Screening films with (11-20) faces for a target ionisation energy

We search 10 films with (11-20) faces for an ionisation energy of 6.0 eV. The tolerance is 0.1 eV. Candidates are calculated one after the other with r2SCAN in GPAW 26.7.0.

For each candidate, the band gap is known from earlier calculations. The values are as follows.

| candidate | crystal structure | film | band gap (eV) |
|---|---|---|---|
| InN(11-20) | wurtzite | 5.4 Å | 0.56 |
| Ba2Li2CS(11-20) | P-6m2 | 8.3 Å | 0.31 |
| CsGeCl3(11-20) | R3m | 7.7 Å | 3.56 |
| InAlSb2(11-20) | R3m | 11.2 Å | 0.87 |
| AlTlAsP(11-20) | P3m1 | 10.3 Å | 0.88 |
| ZnHgSeS(11-20) | R3m | 4.0 Å | 2.16 |
| CdHgSeS(11-20) | R3m | 6.4 Å | 1.45 |
| Cd2HgTe2Se(11-20) | P3m1 | 9.0 Å | 1.36 |
| BaAgAs(11-20) | P6_3/mmc | 9.1 Å | 0.67 |
| B3AsP2(11-20) | P3m1 | 9.8 Å | 0.69 |

This trend holds for films with (11-20) faces in earlier results: a larger band gap mostly means a higher ionisation energy. It guides the next choice.

We start with CdHgSeS(11-20). It gives 5.8 eV. Since this is too low, a crystal with a larger band gap is taken next: ZnHgSeS(11-20), with a band gap of 2.16 eV, which gives 6.0 eV. The tolerance is met. The search is complete after two runs.